## Choosing pressure to set the density of Be (hcp)

I search for the pressure that brings the density of Be (hcp) to 1.921 g/cm³ ± 0.005 g/cm³, calculating with PBEsol in Quantum ESPRESSO 7.5. Runs are available at 0, 1.5, 3, 4.5 and 6 GPa and at no other settings.

At 0 GPa, the result is 1.912 g/cm³.

Result so far: too low. It is known that pressure raises the density, which points to 1.5 GPa. That run gives 1.935 g/cm³.

I stop here without a hit. The target, 1.921 g/cm³, falls between the results for the adjacent settings 0 GPa and 1.5 GPa, and neither result is close enough. I record 0 GPa as the closest, with 1.912 g/cm³, and a linear estimate of about 0.6 GPa for the point where 1.921 g/cm³ would be reached.